## Finding the biaxial strain in the plane normal to [001] that gives Ga2O3 (C2/m) a chosen band gap

At which biaxial strain in the plane normal to [001] does the band gap of Ga2O3 (C2/m) equal 1.7 eV, within 0.1 eV? Calculations with PBE in the unnamed plane-wave code settle it. Only -4.81, -1.97, -1.11, 0, +2.43 and +3.75 % can be used. Other settings are not available for runs.

The opening run uses 0 %. It yields 2.0 eV.
Too high so far. To find the direction, the next run is at -4.81 %. The result is 2.4 eV.
The last two runs define a straight line. It meets the target near +3.61 %. The run is made at +3.75 %, the nearest setting, and gives 1.4 eV.
The target falls between the values at 0 % and +3.75 %. The next run goes in between, at +2.43 %. The result is 1.6 eV.
This lies within the tolerance. The search took four runs.
By interpolation, the setting for exactly 1.7 eV is about +1.823 %.